**Search among point defects in crystals that contain sulfur for a wanted change in volume per atom**

The search covers 13 point defects in crystals that contain sulfur. Sought: a change in volume per atom of -0.47 % within 0.10 %, calculated with PBE+D3(BJ) in VASP 6.6.1, one candidate per run. Candidates and their distance to the site's neighbours from prior calculations:

\begin{tabular}{lrrr}
\hline
candidate & crystal structure & defect & mean distance to neighbours (Å) \\
\hline
Mo2TeS3 & Cm & P-doped, cell of 24 atoms & 2.425 \\
NbMoSe2S2 & P3m1 & As-doped, cell of 24 atoms & 2.567 \\
TaSnSe2S2 & P3m1 & 5.56\% Cl & 2.763 \\
ZrSeS & P3m1 & Bi-doped, cell of 27 atoms & 3.074 \\
ZrSn2Se2S4 & P3m1 & Hf-doped, cell of 36 atoms & 2.607 \\
ReMo3Se2S6 & Cm & 16.7\% Cl & 2.723 \\
WSeS & P-6m2 & Cl-doped, cell of 24 atoms & 2.537 \\
PtSnS4 & P2/m & Cl-doped, cell of 24 atoms & 2.733 \\
Pt2TeSeS2 & P3m1 & Cl-doped, cell of 24 atoms & 2.582 \\
Ga4SeS3 & P3m1 & I-doped, −2.4\% biaxial strain in the (0001) plane, cell of 32 atoms & 2.751 \\
GaInSeS & P3m1 & 12.5\% Sb & 2.609 \\
Ta2CuS4 & P3m1 & Se-doped, cell of 28 atoms & 2.585 \\
NbWSeS3 & Pmm2 & 8.33\% P & 2.438 \\
\hline
\end{tabular}

For point defects in crystals that contain sulfur, distance to the site's neighbours and change in volume per atom have mostly risen together in earlier results: a larger distance to the site's neighbours, a larger change in volume per atom. Candidates are picked accordingly. Starting with TaSnSe2S2 with 5.56% Cl, the change in volume per atom comes out as 0.97 %. The result is too high. The next candidate is Cl-doped Pt2TeSeS2, with a smaller distance to the site's neighbours of 2.582 Å. It gives 1.24 %. Against the rule of thumb, Cl-doped Pt2TeSeS2 lands further from the target. The distance to the site's neighbours alone does not decide the result. Since the value is above the target, P-doped Mo2TeS3 follows, with its smaller distance to the site's neighbours of 2.425 Å. It gives -3.08 %. Linear estimate from the last two results: distance to the site's neighbours about 2.520 Å. Closest remaining candidate Cl-doped WSeS (2.537 Å) gives 0.30 %. A smaller distance to the site's neighbours should lower the result. Candidate NbWSeS3 with 8.33% P (2.438 Å) gives -0.46 %. This crystal meets the target within tolerance, found after five runs. End of search.